Using PBE+D3 in GPAW, we determine the thickness of a film with (110) faces at which InAs (zinc blende) attains a minimum direct gap of 0.56 eV, to within 0.02 eV. Before these calculations, the crystal structures are relaxed with PBE. We compute this quantity only at 6.6, 8.8, 10.9 and 13.1 Å.

We start at 6.6 Å and obtain 0.92 eV. The search starts at one end of the range, where the value turns out too high. The remaining settings all lie on one side, and the run with 8.8 Å returns 0.87 eV. The last step goes the right way but not far enough, so we continue to 10.9 Å, which gives 0.64 eV. Moving further, to 13.1 Å, gives 0.55 eV, as the previous step went the right way but stopped short of the target. This result lies within the tolerance, and the search ends.